**Searching crystals of space group P-4m2 for a wanted minimum optical phonon frequency**

The search runs over 9 crystals of space group P-4m2. The target minimum optical phonon frequency is 50.32 cm⁻¹, within 5.00 cm⁻¹. One candidate at a time gets an rSCAN calculation in VASP. The table below lists the mean nearest-neighbour distance for each candidate. These values come from earlier calculations.

```
candidate  mean nearest-neighbour distance (Å)
GaInAs2                                   2.52
SiSnC2                                    1.98
Mg3HgS4                                   2.46
In2AsP                                    2.59
GaBP2                                     2.11
Al2SbAs                                   2.54
GaInSb2                                   2.72
GaInN2                                    2.02
InBP2                                     2.18
```

For crystals of space group P-4m2, a larger mean nearest-neighbour distance mostly goes with a lower minimum optical phonon frequency. That is what earlier results show. So it guides which candidate we pick.

Take In2AsP first. It gives 56.68 cm⁻¹.

The value is above the target. Next comes a crystal with a larger mean nearest-neighbour distance: GaInSb2, at 2.72 Å. Its result is 51.82 cm⁻¹.

That is close enough to the target. This crystal is the one, and it took two runs to find.